### Al2O3 (R3m): strain along [0001] under uniaxial stress required for a target minimum optical phonon frequency

For Al2O3 (R3m), the strain along [0001] under uniaxial stress giving a minimum optical phonon frequency of 231 cm⁻¹ within 1 cm⁻¹ is sought by calculation (PBEsol, Quantum ESPRESSO 7.5). Runs can be set up at -2.4, -1.2, 0, +1.2 and +2.4 %. Intermediate settings are not possible.

First run at 0 %: 228 cm⁻¹.

Result too low, direction unknown from one point. Run at -1.2 % gives 231 cm⁻¹.

That meets the target 231 cm⁻¹ within tolerance. Search stopped after two runs.